I have 9 crystals that contain platinum to choose from and want one with a maximum zone-centre phonon frequency without LO shift of 300.2 cm⁻¹, within 6.0 cm⁻¹. The maximum zone-centre phonon frequency without LO shift is calculated with LDA in GPAW 26.7.0, candidate by candidate. For each candidate, the bulk modulus is known from earlier calculations and is given here.

```
candidate,bulk modulus (GPa)
PtGe2 (fluorite),139.57
LiZnPtSn (F-43m),118.39
HfPtSi (half-Heusler),183.44
ZrPtGe (half-Heusler),167.55
TaPt (Pmma),280.88
PtW (Pmma),341.39
LiAgPtSn (F-43m),125.92
AlCuPt (Imm2),200.22
Al2Pt (antifluorite),145.11
```

I choose the next candidate using a trend from earlier results: in crystals that contain platinum, a higher bulk modulus mostly comes with a lower maximum zone-centre phonon frequency without LO shift.

I begin the search with AlCuPt and obtain a maximum zone-centre phonon frequency without LO shift of 290.6 cm⁻¹.

Too low, so the next candidate should have a lower bulk modulus. I pick HfPtSi, with 183.44 GPa, which gives 267.4 cm⁻¹.

I expected HfPtSi to come closer, but its result moved away from the target. The bulk modulus is clearly not all that counts, so I continue. Since the value is too low, I choose a crystal with a lower bulk modulus, namely Al2Pt at 145.11 GPa. Its result is 301.8 cm⁻¹.

This crystal meets the requirement, so no further candidates need to be checked.